Using PBEsol in GPAW 26.7.0, we search for the strain along [100] under uniaxial stress that gives SiGe2Pb (Pmm2) a transverse strain of -0.41 %, within a tolerance of 0.04 %. Calculations can be done at -1.6, -0.8, +0.8 and +1.6 % and at no other settings.

Starting at +0.8 %, we obtain -0.21 %. The current value is too high. From physics, a crystal that is stretched in one direction usually shrinks across it, so the search moves on to +1.6 %. The result is -0.41 %. That is within the tolerance, so the search ends here after two runs.